Selecting from crystals that contain germanium for a required density

The question here is which of 12 crystals that contain germanium has a density of 9.126 g/cm³, within 0.300 g/cm³. We calculate the density for one candidate at a time, using LDA in VASP.

Below are the candidates together with their known mean atomic mass.

| candidate | mean atomic mass (u) |
|---|---|
| ZrGeTe (P4/nmm) | 97 |
| Ge2Sb2Te5 (P-3m1) | 114 |
| WGe (rock salt) | 128 |
| MoGe2 (I4/mmm) | 80 |
| NaGeO3 (cubic perovskite) | 29 |
| Si3Ge5 (Cmm2) | 56 |
| HfGe (CsCl type) | 126 |
| Tc3Ge (Fm-3m) | 91 |
| GaGeTe (R-3m) | 90 |
| GeSn2 (fluorite) | 103 |
| Fe3Ge (Fm-3m) | 60 |
| MgGeSb2 (P-4m2) | 85 |

Earlier results for crystals that contain germanium show that those with a higher mean atomic mass mostly also have a higher density. We used this to guide the choice of candidates.

The search begins with NaGeO3. Its density is 4.741 g/cm³. Too low, so we move to a higher mean atomic mass. The candidate MoGe2 has 80 u and gives 9.145 g/cm³. This is the crystal we were looking for, so the search ends here.